**Screening of crystals of space group R-3 that contain oxygen for density**

The task is to identify which of 8 crystals of space group R-3 that contain oxygen has a density of 4.639 g/cm³, within 0.090 g/cm³. The density is calculated for one candidate at a time with PBEsol in Quantum ESPRESSO. The mean atomic masses of the candidates are known beforehand and are tabulated below.

<table>
<tr><th>candidate</th><th>mean atomic mass (u)</th></tr>
<tr><td>TaNbAg2O6</td><td>59</td></tr>
<tr><td>Ti3SiO8</td><td>25</td></tr>
<tr><td>SrLa2FeO6</td><td>52</td></tr>
<tr><td>Li8PbO6</td><td>24</td></tr>
<tr><td>CaLa2FeO6</td><td>47</td></tr>
<tr><td>La2ScAlO6</td><td>45</td></tr>
<tr><td>BaLa2FeO6</td><td>57</td></tr>
<tr><td>SiSn3O8</td><td>43</td></tr>
</table>

Among crystals of space group R-3 that contain oxygen, a higher mean atomic mass has in earlier results mostly gone with a higher density. The choice of candidates is guided accordingly.

Starting with BaLa2FeO6, the calculation yields a density of 6.378 g/cm³. Since the result exceeds the target, the next candidate should have a lower mean atomic mass. This is SiSn3O8 (43 u), which gives 7.002 g/cm³. The value for SiSn3O8 departs from the target in the direction opposite to that expected. Factors other than the mean atomic mass are therefore involved. The search is continued. With the result too high, a candidate with a lower mean atomic mass is selected, namely Li8PbO6 at 24 u. It yields 4.323 g/cm³. From a straight line through the previous two results, the target should lie at a mean atomic mass of about 26 u. The nearest remaining crystal, Ti3SiO8 at 25 u, gives 4.641 g/cm³. This is the crystal that was sought, and the search ends.